Finding the share of Cd replaced by Zn that gives Cd5SeS4 (Imm2) a chosen longitudinal speed of sound

At what share of Cd replaced by Zn does the longitudinal speed of sound of Cd5SeS4 (Imm2) reach 5.13 km/s, to within 0.05 km/s? We answer this with calculations using PET-MAD-S 1.6 in UPET 0.3.1. Calculations are possible at 20, 60, 80 and 100 %, but not at any setting in between.

At 20 %, the first calculation gives 4.16 km/s. At the extreme setting the value is too low. With no setting further out to try, the search has to continue on the opposite side, and 60 % is the next candidate. Its result is 4.60 km/s. The direction was right but the step too short, so we continue to 100 %, which gives 5.15 km/s. As this falls within the tolerance, we stop the search, having made three runs in total.